# ThSi (P6_3/mmc): setting the transverse strain with the strain along [0001] under uniaxial stress

The question here is at which strain along [0001] under uniaxial stress the transverse strain of ThSi (P6_3/mmc) reaches 0.48 %, within 0.05 %. We answer it with LDA calculations in VASP. The available settings are limited to -3, -1.5, +1.5 and +3 %.

The first calculation is done at +3 %. It comes out at −0.45 %. Our current value is too low, and a crystal that is stretched in one direction usually shrinks across it. The search therefore moves to +1.5 %, which gives −0.23 %. Drawing a straight line through the last two results, we expect the target near −3.3 %. We take the closest available setting, −3 %, and get 0.48 %. The search is complete after three runs. The setting −3 % gives 0.48 %, which meets the target of 0.48 %.